### Screening crystals of three elements by longitudinal speed of sound

The task is to find which of 12 crystals of three elements has a longitudinal speed of sound of 6.727 km/s, within 0.100 km/s. We calculate the longitudinal speed of sound for one candidate at a time with SevenNet-0 in SevenNet. From earlier calculations we already know the volume per atom of every candidate. The values are collected here:

| candidate | volume per atom (Å³) |
|---|---|
| NaScF4 (R-3m) | 12.7 |
| MnCr2Sb3 (P-3m1) | 20.4 |
| TiTaMo (I4mm) | 16.7 |
| Y3AlO6 (R3) | 13.1 |
| W2MoN3 (Imm2) | 10.4 |
| AlCoCu (P3m1) | 12.3 |
| Ti3VC4 (Pm-3m) | 9.9 |
| In5Sb3P2 (I-4m2) | 32.3 |
| Fe2CoNi (Cm) | 11.0 |
| Mn5CoSn6 (Immm) | 18.7 |
| AlInO3 (cubic perovskite) | 10.3 |
| GdPtBi (P4_2/mmc) | 26.7 |

For crystals of three elements, earlier results suggest that the volume per atom and the longitudinal speed of sound move in opposite directions: a larger volume per atom mostly means a lower longitudinal speed of sound. The choice of candidate follows this rule.

For Ti3VC4, the first crystal we try, the result is 10.065 km/s. To bring the result down, we choose MnCr2Sb3, whose volume per atom of 20.4 Å³ is larger. Its result is 4.128 km/s. The last two results give a linear estimate of about 15.8 Å³ for the volume per atom. Of the crystals still left, TiTaMo is closest at 16.7 Å³. Its result is 4.674 km/s. Too low. We pick AlInO3, whose volume per atom is smaller at 10.3 Å³, and obtain 6.747 km/s. That matches the target within the tolerance, and the search ends with this crystal.